This section determines, by r2SCAN calculations in the unnamed plane-wave code, the strain along [1-100] under uniaxial stress for which the density of Al2O3 (R-3c) is 3.920 g/cm³, within 0.005 g/cm³. The setting can take only the values -1.5, 0, +1.5 and +3 %, and no others are available for calculation.

The search begins at 0 %, where the result is 3.985 g/cm³. At this stage the result was too high. It is known that stretching a crystal usually lowers its density. Accordingly, the search moved to +3 %, where the calculated value was 3.922 g/cm³. This satisfies the tolerance. In total the search comprised two runs.